CaS (rock salt): pressure required for a target mean nearest-neighbour distance

The aim is the pressure that brings the mean nearest-neighbour distance of CaS (rock salt) to 2.843 Å, within 0.003 Å. Calculations with SevenNet-l3i5 in SevenNet 0.13.0 answer this. Runs exist for 0, 1, 2 and 4 GPa and for no other setting.

A first run at 0 GPa gives 2.859 Å. The result is too high. It is known that pressure usually brings the atoms closer together, which points to 2 GPa. The run at 2 GPa gives 2.827 Å. From a straight line through the last two results, the target lies at about 1.0 GPa. We run at 1 GPa, the nearest setting available, and obtain 2.842 Å. The result matches the target of 2.843 Å within tolerance, and no further runs are needed.